**Searching among crystals of three elements for a target band gap**

Among 10 crystals of three elements, we look for a band gap of 3.23 eV, allowing a tolerance of 0.10 eV. The band gap is computed with HSE06+D3(BJ) in the unnamed plane-wave code, one candidate at a time. The crystal structures had been relaxed with PBEsol before these calculations. For all candidates, the mean atomic mass is known in advance, as given in the following table.

| candidate | structure | mean atomic mass (u) |
|---|---|---|
| Sc3InN4 | C2/m | 38 |
| Hg6SeS5 | P-4m2 | 120 |
| Lu2SeO2 | P-3m1 | 92 |
| Ho3YN4 | Pm-3m | 80 |
| Zr4As4C | I4/mmm | 75 |
| YScO3 | R-3c | 36 |
| K4Se5S | Cm | 58 |
| K2TeCl6 | Fm-3m | 46 |
| Cu3AgO2 | R-3m | 55 |
| HfSnO4 | P-4m2 | 60 |

Earlier results for crystals of three elements show a tendency for the band gap to be smaller when the mean atomic mass is higher. This is used to guide the selection.

1. A first calculation for Ho3YN4 yields 0.57 eV.
2. The value falls short of the target, so we turn to a lower mean atomic mass and calculate YScO3 (36 u), which yields 4.95 eV.
3. A straight line through the last two results puts the target at a mean atomic mass of about 53 u. Of the crystals left, Cu3AgO2 comes nearest, with 55 u, and gives 1.89 eV.
4. A linear estimate from the last two results places the target near a mean atomic mass of 47 u. The closest remaining candidate is K2TeCl6 (46 u), which yields 3.17 eV.

This crystal is therefore the one that was sought, and the search ends after four runs.